Search over pressure for a target lattice parameter a in Si5Ge2 (Cm)

This section follows a search for the pressure that brings the lattice parameter a of Si5Ge2 (Cm) to 16.916 Å, with a tolerance of 0.009 Å, based on MACE-MPA-0 runs in MACE. Runs are available at 0, 1, 2 and 3 GPa and at no other settings, which means the setting in question can only be one of these.

The search begins at 0 GPa, where the result is 17.046 Å. It is known that pressure usually shortens the lattice parameters. With the current value too high, this pointed the search toward 1 GPa, and the run there gave 16.979 Å.

Drawing a straight line through the two most recent points puts the target at roughly 1.9 GPa, and the run at 2 GPa, the nearest available setting, yields 16.916 Å. Since the value is within the tolerance, the search ends at this run, having used three runs in total.